Among 11 films with (11-20) faces that contain selenium, which has a band gap of 1.9 eV, within 0.1 eV? To find out, we calculated the band gap of one candidate at a time with PBEsol in the unnamed plane-wave code. The table below gives the mean nearest-neighbour distance for each candidate, as obtained in earlier calculations.

```
candidate           crystal structure                    film  mean nearest-neighbour distance (Å)
Ti5Te2Se3(11-20)                    –  8 Å, Te at the surface                                 2.52
TiSe(11-20)                 NiAs type                   5.0 Å                                 2.48
ScInSe2(11-20)                    R3m                   3.8 Å                                 2.68
InCuSe2(11-20)                    R3m                   4.1 Å                                 2.42
ZnSnTeSe(11-20)                   R3m                   6.1 Å                                 2.59
InHgPSe(11-20)                    R3m                   8.4 Å                                 2.51
Mg2Zn3TeSe4(11-20)                R3m                   6.2 Å                                 2.46
Zn2BeSe2S(11-20)                 P3m1                   3.8 Å                                 2.19
ZnSe(11-20)                       R3m                  10.0 Å                                 2.40
GaCdSbSe(11-20)                   R3m                  15.1 Å                                 2.54
Be3CdSeS3(11-20)                  R3m                   7.2 Å                                 2.13
```

In earlier results for films with (11-20) faces that contain selenium, the mean nearest-neighbour distance and the band gap mostly move in opposite directions, so that a larger mean nearest-neighbour distance goes with a smaller band gap. We use this to pick candidates.

We started with Zn2BeSe2S(11-20), which gives 3.1 eV. Since the result is too high, we moved to a larger mean nearest-neighbour distance and calculated InCuSe2(11-20) (2.42 Å), obtaining 1.3 eV. The linear estimate based on the last two results is a mean nearest-neighbour distance of about 2.34 Å. We therefore calculated ZnSe(11-20), whose mean nearest-neighbour distance of 2.40 Å is the closest among those left, and obtained 1.9 eV. This crystal is the one we were looking for, and the search ends here.